## Matching a target band gap within a set of crystals of space group R-3m

The task is to identify, among 9 crystals of space group R-3m, a crystal whose band gap equals 2.41 eV within 0.09 eV. Calculations are performed with PBEsol in the unnamed plane-wave code for one candidate at a time.

The table below gives, for each candidate, the shortest interatomic distance obtained in earlier calculations.

```
candidate,shortest distance (Å)
NaYS2,2.72
CuCrO2,1.83
B6P,1.73
RhAgO2,2.03
As,2.52
Cd,3.02
Hf3N4,2.02
CoPdO2,1.89
YAl3,2.73
```

The choice of candidate follows a trend seen in earlier results for crystals of space group R-3m: where the shortest interatomic distance is larger, the band gap is mostly smaller.

The search starts with RhAgO2, whose band gap is calculated to be 0.42 eV. The result is below the target, so we continue with CuCrO2, a candidate with a smaller shortest interatomic distance (1.83 Å), and obtain 0.92 eV. Because the last result is too low, we move to B6P, whose shortest interatomic distance of 1.73 Å is smaller. The calculation yields 2.40 eV. That agrees with the target of 2.41 eV closely enough, so this is the crystal in question, and the search stops.